Problem: find the biaxial strain in the (001) plane for which the mean nearest-neighbour distance of K3TaO8 (I-42m) is 1.8254 Å, within 0.0010 Å. Method: calculations with PET-OMAD-S, carried out in UPET. The available settings are -1.6, -0.8, 0, +0.8 and +1.6 %, and no other values can be run.

The search begins with a run at 0 %, which gives 1.8351 Å. The value so far is too high. Since stretching a crystal usually moves its atoms apart, the next setting to try is -1.6 %, which gives 1.8223 Å. The results at -1.6 % and 0 % enclose the target. A run at -0.8 %, in between, gives 1.8287 Å. Between the neighbouring settings -1.6 % and -0.8 % the result passes the target of 1.8254 Å, but neither of them lands within the tolerance. Of the two, -1.6 % comes closest, giving 1.8223 Å. Drawing a straight line between the two results, the target would be reached at about -1.21 %.

Every calculation mentioned above appears in the table below, listed in the order it was run.

| strain (%) | mean nearest-neighbour distance (Å) |
|---|---|
| 0 | 1.8351 |
| -1.6 | 1.8223 |
| -0.8 | 1.8287 |